We determine the share of Ta replaced by Ti at which TaC (rock salt) has a transverse speed of sound of 5.08 km/s. The tolerance is 0.20 km/s. Calculations use PET-OMAD-S as implemented in UPET 0.3.1. Calculations are available only at 0, 25, 50, 75 and 100 %.

The initial setting is 0 %. It yields 3.27 km/s.

The opening run, at an extreme setting, returns too low a value. This leaves settings on one side only. With 50 %, the result is 4.13 km/s.

The previous step helped but did not reach the target. We extend to 75 %, which gives 4.77 km/s.

The last step approached the target without reaching it. We push on to 100 % and obtain 5.59 km/s.

The closest result, 4.77 km/s, comes from 75 %. It still lies outside the tolerance. The target of 5.08 km/s lies between the results of the neighbouring settings 75 % and 100 %. A linear interpolation between them gives about 84 %. No setting therefore satisfies the target.

The following table records each run in the sequence in which it was carried out.

```
share replaced (%)  transverse speed of sound (km/s)
0                                               3.27
50                                              4.13
75                                              4.77
100                                             5.59
```